Calculations with PBEsol in Quantum ESPRESSO were used to find the biaxial strain in the (110) plane giving BaTe (rock salt) an in-plane stress of 0.6 GPa, within 0.1 GPa. Only the settings -2, -1, +1 and +2 % were available for the runs.

At +2 %, the first run gave 1.1 GPa. The result up to this point was too high, and more stretching needs more tensile stress. The search therefore went on with +1 %, which gave 0.6 GPa. The value lay within the tolerance, which ended the search.